The question addressed here is which volume per atom brings the pressure of InAs (zinc blende) to 6.0 GPa, to within 0.1 GPa, and it is answered by a series of RPBE calculations with the unnamed code. Runs are available at 27.489, 27.653, 29.404, 30.629 and 31.242 Å³ and at no other setting.

The search opens with a run at 29.404 Å³, which gives 2.0 GPa.

As the current result is too low and a smaller volume means a higher pressure, the search continues on the side this indicates, with 27.653 Å³. That run gives 5.7 GPa.

The linear estimate from the last two runs places the target at roughly 27.51 Å³, so the next run is made at 27.489 Å³, the nearest setting available. It gives 6.0 GPa.

That is close enough to the target, so the search stops at this point, having taken three runs.